### Searching films that contain germanium for one with a wanted work function

The question was which of 14 films that contain germanium comes to a work function of 4.612 eV, within 0.020 eV. I calculated the work function one candidate at a time with PBEsol in GPAW.

Earlier calculations give the mean nearest-neighbour distance for every candidate, and I have collected these in the following table.

| candidate | crystal structure | film | mean nearest-neighbour distance (Å) |
|---|---|---|---|
| NiPdGe(001) | P4/nmm | 18.6 Å | 2.4080 |
| Ge3C(10-10) | P6_3mc | 6.2 Å | 2.1047 |
| SiGeC(010) | Imm2 | 5.1 Å | 2.0104 |
| Si2GeC(10-10) | P6_3mc | 5.9 Å | 2.0154 |
| Si3GeC2(100) | I-4m2 | 8.1 Å | 1.9551 |
| WSiGe(100) | C2/m | 16.0 Å | 2.6126 |
| NiPd2RuGe2(100) | P4/nmm | 5.5 Å | 2.4365 |
| Ta2GeTe(010) | Imm2 | 5.4 Å | 2.6514 |
| W2Si3Ge(010) | Amm2 | 4.6 Å | 2.5505 |
| NiRuGe2(001) | P2_1 | 4.7 Å | 2.4161 |
| ScVSiGe(010) | Pmc2_1 | 10.1 Å | 2.5103 |
| TiTaSi2Ge2(100) | C2 | 8.5 Å | 2.5615 |
| CoGe(001) | P2_13 | 6.9 Å | 2.3348 |
| Zr2SiGe(100) | Pmn2_1 | 3.8 Å | 2.6032 |

The choice was guided by earlier results for films that contain germanium, where those with a larger mean nearest-neighbour distance mostly have a smaller work function. The search began with Si2GeC(10-10), at 4.646 eV. To bring the value down, the next candidate needed a larger mean nearest-neighbour distance, so I took CoGe(001) (2.3348 Å), which gave 4.585 eV. This was too low, which called for a smaller mean nearest-neighbour distance. I chose Ge3C(10-10) at 2.1047 Å, and the result was 4.625 eV. This is therefore the crystal the search was meant to find, reached after three runs.